To find the strain along [110] under uniaxial stress at which InP (zinc blende) had a volume per atom of 26.507 Å³, within 0.010 Å³, a series of optB88-vdW calculations was run in CP2K. Runs were possible at -2.25, -1.5, -0.75 and 0 % and at no intermediate or further settings.

At -2.25 %, the first run gave 26.405 Å³. The result up to this point had been too low. As stretching a crystal usually gives it more volume, -0.75 % lay on the side that should correct this, and it gave 26.595 Å³. A linear estimate from the last two runs put the target at about -1.44 %, so the next run was made at the nearest available setting, -1.5 %. It gave 26.501 Å³. That value was close enough to 26.507 Å³, and no further runs were made. In total the search took three runs.